A value of the biaxial strain in the plane normal to [001] is looked for at which the shortest interatomic distance of Ag (hcp) lies within 0.002 Å of 2.731 Å. The calculations are done in the unnamed plane-wave code with PBEsol. It should be kept in mind that runs are possible at -4.51, -4.38, -3.85, -1.95 and 0 % and at no other settings.

A value of 2.860 Å is found in the first run, which is made at 0 %.

So far the result is too high. It is known that stretching a crystal usually moves its atoms apart. Accordingly, −1.95 % is tried next, and 2.804 Å is obtained.

If a straight line is drawn through the last two results, the target is reached at about −4.49 %. The run is made at the nearest available setting, −4.51 %, and gives 2.731 Å.

The result is close enough to the target, 2.731 Å, and no further runs are needed. In total, three runs were made.

All runs described above are listed in the table below, in the order in which they were made.

| strain (%) | shortest distance (Å) |
|---|---|
| 0 | 2.860 |
| −1.95 | 2.804 |
| −4.51 | 2.731 |